Search over biaxial strain in the (010) plane for a wanted mean nearest-neighbour distance in Ge2Sn2Te3S (Cm)

Goal: the biaxial strain in the (010) plane at which Ge2Sn2Te3S (Cm) has a mean nearest-neighbour distance of 2.8011 Å, within 0.0010 Å. Calculations with PET-MAD-S 1.6 in UPET. The settings are limited to -2, -1, 0, +1 and +2 %.

Start at 0 %, giving 2.7984 Å.

So far the value is too low. It is known that stretching a crystal usually moves its atoms apart, so the next run uses +1 % and gives 2.8041 Å. No match. The target of 2.8011 Å sits between the results for the adjacent settings 0 % and +1 %, both outside tolerance. 0 % is closest with 2.7984 Å. A straight line between the two results meets the target at roughly +0.5 %.